Calculations with PBE in VASP are used to establish the strain along [001] under uniaxial stress that gives TaNbO5 (Pmm2) a band gap of 1.937 eV, to within 0.010 eV. The available settings are restricted to -3, -2, -1 and 0 %.

The first run, at 0 %, gives 2.038 eV. The first run was made at an extreme of the available settings, and the value obtained was too high. Only the settings on one side therefore remain, and -2 % is taken next. It gives 1.839 eV. The last two runs, joined by a straight line, put the target at roughly -1.0 %. The run is made at -1 %, the nearest available setting, and gives 1.939 eV. Agreement with the target within the tolerance is reached, and the search is closed, three runs having been made.